At which biaxial strain in the (001) plane does the volume per atom of BaSrZrSnO6 (F-43m) reach 14.304 Å³, within 0.040 Å³? Calculations with PBEsol in VASP answer this. Runs are possible only at -1.2, 0, +1.2 and +2.4 %.

At 0 %, the first calculation gives 14.030 Å³.

With the value too low, the search moves toward +2.4 % because stretching a crystal usually gives it more volume. That run gives 14.529 Å³.

A straight line through the last two runs reaches the target at about +1.3 %. The nearest available setting, +1.2 %, gives 14.276 Å³.

That is close enough to 14.304 Å³, and no further runs are made.